We look for the pressure that brings the mean nearest-neighbour distance of Hf3GeO8 (Cmmm) to 2.099 Å (tolerance 0.002 Å), calculating with r2SCAN in VASP 6.6.1. The calculations can be run at 0, 3, 6, 9 and 12 GPa and at no other settings.

We start at 12 GPa and obtain 2.088 Å. Pressure usually brings the atoms closer together. With the value so far too low, the search continues at 9 GPa, which yields 2.096 Å.

Still short of the target, so we continue in the same direction to 6 GPa and get 2.104 Å. The search ends without a match. The target of 2.099 Å falls between the results of the neighbouring settings 6 GPa and 9 GPa, and both miss it by more than the tolerance. 9 GPa comes closest, at 2.096 Å. Linear interpolation puts the target near 7.9 GPa.